We look for a formation energy of −0.3103 eV/atom, within 0.0400 eV/atom, among 12 crystals of space group Imma. Each candidate is calculated separately. The method is r2SCAN, the program VASP.

Below is the mean nearest-neighbour distance of each candidate, as found in earlier calculations.

| candidate | mean nearest-neighbour distance (Å) |
|---|---|
| CrWO6 | 1.7363 |
| HfSnS4 | 2.5490 |
| PdPt | 2.7715 |
| WMoS3O | 2.2003 |
| Nb2CN | 2.1868 |
| TiSnS4 | 2.4725 |
| In2AsP | 2.7547 |
| PdPbS2 | 2.4626 |
| ZrSnS4 | 2.5630 |
| LaAg2 | 2.9479 |
| ScFeCo | 2.5755 |
| In2PTe | 2.7639 |

Earlier results hold a useful hint for crystals of space group Imma. Those with a larger mean nearest-neighbour distance tend to have a higher formation energy. So the mean nearest-neighbour distance guides the search.

1. The search begins with CrWO6, which gives −1.7639 eV/atom.
2. This is too low. So we pick a crystal with a larger mean nearest-neighbour distance: ScFeCo, with 2.5755 Å. It gives −0.2914 eV/atom.

The result is close enough to −0.3103 eV/atom, and the search stops here.